## Crystals of space group Fm-3m selected by density

Which of 11 crystals of space group Fm-3m has a density of 4.760 g/cm³, to within 0.300 g/cm³? The density is obtained candidate by candidate from PBE calculations in the unnamed code.

The mean atomic mass of each candidate is already known and is listed below.

| candidate | mean atomic mass (u) |
|---|---|
| Nb8H | 83 |
| Cd7W | 121 |
| ZnS3 | 40 |
| Al | 27 |
| CaPtCl6 | 56 |
| InAs3 | 85 |
| Ba8H | 122 |
| Rh8H | 92 |
| Sc3Pd | 60 |
| Mg3Be | 20 |
| MnAl3 | 34 |

Earlier results for crystals of space group Fm-3m show that those with a higher mean atomic mass mostly have a higher density. This trend guides the choice of candidates.

Calculated first, Mg3Be has a density of 1.837 g/cm³. As the result falls short of the target, the next candidate has a higher mean atomic mass. This is CaPtCl6, at 56 u, which gives 2.838 g/cm³. A result below the target calls for a crystal with a higher mean atomic mass. The next candidate, Nb8H (83 u), gives 8.111 g/cm³. A straight line through the last two results places the target at a mean atomic mass of about 66 u. Of the remaining candidates, Sc3Pd comes closest (60 u) and gives 4.870 g/cm³. With its result inside the tolerance, this crystal is the one sought, and no further candidates are examined.